Among 11 films that contain germanium, we look for a crystal whose electron affinity equals 4.71 eV within 0.06 eV. Each candidate is calculated in turn with r2SCAN in VASP.

For each candidate, the mean nearest-neighbour distance is known from earlier calculations and appears in the table below.

| candidate | crystal structure | film | mean nearest-neighbour distance (Å) |
|---|---|---|---|
| SiGeO4(001) | C2 | 12.7 Å | 1.6377 |
| HfGeO4(010) | Cmmm | 6.6 Å | 1.8978 |
| Al2Ge2O7(001) | C2/c | 13.7 Å | 1.7416 |
| GeSn2Te2Se(11-20) | P3m1 | 4.3 Å | 2.7630 |
| VGe2Sb(11-20) | R3m | 3.6 Å | 2.4068 |
| SiGe2C(11-20) | P3m1 | 3.5 Å | 1.9704 |
| SrGeTeO6(11-20) | P312 | 7.6 Å | 1.9105 |
| Ge2SnN4(010) | P2_1/m | 6.4 Å | 1.8195 |
| Ge2SiN4(010) | P2_1/m | 6.0 Å | 1.7188 |
| CsGeBr2Cl(010) | Cm | 4.0 Å | 2.6416 |
| GeO2(110) | I-42d | 5.4 Å | 1.6953 |

For films that contain germanium, earlier results link a larger mean nearest-neighbour distance to a smaller electron affinity in most cases, which directs the search.

We start with Al2Ge2O7(001), whose electron affinity comes out at 4.09 eV. To bring the value up, we select SiGeO4(001), whose mean nearest-neighbour distance of 1.6377 Å is smaller, and obtain 4.70 eV. This crystal is the one sought, and the search ends.